### Finding the strain along [1-100] under uniaxial stress at which ZnAlSbTe (R3m) reaches a target transverse strain

To find the strain along [1-100] under uniaxial stress that gives ZnAlSbTe (R3m) a transverse strain of -0.27 % (within 0.05 %), I ran a series of r2SCAN calculations in the unnamed plane-wave code. The set of settings is fixed at -2, -1, +1 and +2 %, and runs outside that set are not possible.

A first run at +2 % comes out at -0.49 %. The value so far is too low. Since a crystal that is stretched in one direction usually shrinks across it, the next setting to try is -1 %, which gives 0.26 %. From a straight line through the two most recent results, the target should be at about +1.1 %. The run at +1 %, as close as possible to that, gives -0.25 %. That counts as a match for the target, and the search is finished after three runs.